At which strain along [100] under uniaxial stress does the volume per atom of Si2GeSn (Pmma) come to 24.334 Å³, give or take 0.010 Å³? We answer this with SevenNet-0 runs in SevenNet 0.13.0. The available settings are limited to -0.8, 0, +0.8 and +1.6 %, and the answer must be sought among these.

First run at +1.6 %: 24.481 Å³. +0.8 % is the next setting to try, since the current value is too high and stretching a crystal usually gives it more volume. It comes out at 24.405 Å³.

A straight line through the last two runs hits the target at about +0.05 %. The nearest available setting is 0 %, which gives 24.332 Å³. That matches 24.334 Å³ within the tolerance. Search finished.